## Screening of crystals that contain magnesium by bulk modulus

Task: among 14 crystals that contain magnesium, find one with a bulk modulus of 28.51 GPa ± 5.00 GPa. Candidates are calculated one by one with MACE-MPA-0 in MACE. Values of volume per atom for the candidates are known from earlier calculations and are given in the following table.

| candidate | volume per atom (Å³) |
|---|---|
| Ca2Mg4Bi3As (Cm) | 28.871 |
| Mg2ZnCdO4 (Amm2) | 14.010 |
| MgCu5O6 (Cm) | 11.723 |
| Mg2MoSiO7 (Cm) | 12.443 |
| MgSe (rock salt) | 20.800 |
| Mg2NiAu (P4/mmm) | 16.181 |
| Mg4Zn3O7 (C2/m) | 9.884 |
| MgZnSn2O4 (P4/mmm) | 13.998 |
| Ca5MgSe6 (Cm) | 34.560 |
| Mg3ZnO4 (Pm-3m) | 9.788 |
| SrMgB8 (Pmn2_1) | 9.960 |
| Mg2SiSnN4 (I-4) | 12.613 |
| Mg3Te2Se (Imm2) | 31.587 |
| Mg3CdO4 (Pm-3m) | 10.954 |

Earlier results for crystals that contain magnesium show that those with a larger volume per atom mostly have a lower bulk modulus. This trend, which holds for crystals that contain magnesium, was used to guide the choice.

1. First run, Mg2MoSiO7: bulk modulus 102.70 GPa.
2. The value exceeds the target. A larger volume per atom is chosen, that of Ca2Mg4Bi3As (28.871 Å³), giving 37.54 GPa.
3. By the linear estimate, the volume per atom should be about 31.148 Å³. Nearest among the remaining crystals: Mg3Te2Se, 31.587 Å³, giving 40.44 GPa.
4. Mg3Te2Se does not follow the rule of thumb: its result moved away from the target. Factors besides the volume per atom matter. Search continued. To bring the value down, Ca5MgSe6 is calculated (volume per atom 34.560 Å³, larger): 31.40 GPa.

This result meets the target of 28.51 GPa, so the crystal sought has been found, after four runs.